# Screening crystals of space group I-42d by longitudinal speed of sound

The task is to find which of 12 crystals of space group I-42d has a longitudinal speed of sound of 3.3 km/s, within 0.2 km/s. The longitudinal speed of sound is calculated for one candidate at a time, with PBEsol in Quantum ESPRESSO.

The table below shows the volume per atom for each candidate. These values come from earlier calculations.

```
candidate  volume per atom (Å³)
MgGeN2                    11.78
SiO2                      15.13
MgSiN2                    10.62
Be2TeSe                   19.34
AlAgS2                    20.68
B2SeC                      9.71
AlAgTe2                   30.02
ZnGeN2                    11.29
LiGaTe2                   29.27
Cd2GeO4                   14.36
Al2TeC                    18.50
AlAgO2                    12.56
```

Among crystals of space group I-42d, a larger volume per atom mostly goes with a lower longitudinal speed of sound. Earlier results show this. The choice of candidate follows from it. First candidate: SiO2. The calculation gives 5.3 km/s. That is too high. The next candidate has a larger volume per atom. It is AlAgS2, with a volume per atom of 20.68 Å³. It gives 5.1 km/s. This lies above the target. The search moves to a larger volume per atom. The candidate is LiGaTe2 (29.27 Å³), and it gives 3.2 km/s. That is the crystal looked for. No further candidates are needed.